### Strain along [111] under uniaxial stress and the density of WMo (CsCl type)

At which strain along [111] under uniaxial stress does the density of WMo (CsCl type) reach 14.733 g/cm³, within 0.010 g/cm³? Calculations with PBE in CP2K answer this question. Only the following settings are available for the runs: -4.5, -3, -1.5 and 0 %.

The search begins at 0 %, which gives 14.558 g/cm³. It is known that stretching a crystal usually lowers its density. As the current value is too low, the next setting is −1.5 %, and it gives 14.644 g/cm³. According to a straight line through the last two runs, about −3.1 % should meet the target. The run at −3 %, the closest setting, gives 14.735 g/cm³. The target of 14.733 g/cm³ is met within the tolerance, and no further runs are needed.